## Search over biaxial strain in the (0001) plane for the volume per atom of GaSe (R3m)

For GaSe (R3m), the biaxial strain in the (0001) plane is sought at which the volume per atom equals 25.4 Å³ to within 0.1 Å³. The runs are done with PBE+D3(BJ) in VASP. Runs are available only at -3, -1.5, 0, +1.5 and +3 %.

At 0 %, the first result is 24.4 Å³. So far the value was too low. The next setting, +3 %, lies on the side indicated by the fact that stretching a crystal usually gives it more volume. Its result was 25.4 Å³. This is within the tolerance. The search ends after two runs.